Selecting among crystals that contain zirconium by band gap

Among 9 crystals that contain zirconium, one is sought whose band gap is 2.1 eV, within 0.2 eV. Each candidate is calculated in turn, using PBEsol in SIESTA 5.4.2. Before these calculations, the structures were relaxed with LDA.

The following table gives the mean atomic mass of every candidate. This property is known in advance.

| candidate | structure | mean atomic mass (u) |
|---|---|---|
| ZrSiO4 | I4_1/amd | 31 |
| Zr2SiGeO8 | I-4 | 34 |
| ZrHfTiO6 | P3m1 | 46 |
| ZrHf2SiO8 | Pmm2 | 50 |
| ZrHf2CN2 | Imm2 | 81 |
| Zr3GeO8 | Pmm2 | 40 |
| Sc2ZrHfIn2Co4 | Amm2 | 82 |
| ZrHfSiGe | Pmm2 | 93 |
| Zr3Si3N8 | R3 | 34 |

Among crystals that contain zirconium, the mean atomic mass and the band gap mostly move in opposite directions. So a higher mean atomic mass points to a smaller band gap. This guides the next choice.

The search starts with ZrHf2SiO8. It gives 1.8 eV.

This is too low. So the next candidate should have a lower mean atomic mass. It is Zr3GeO8, with a mean atomic mass of 40 u. It gives 2.1 eV.

That matches the target. No further crystal needs to be checked.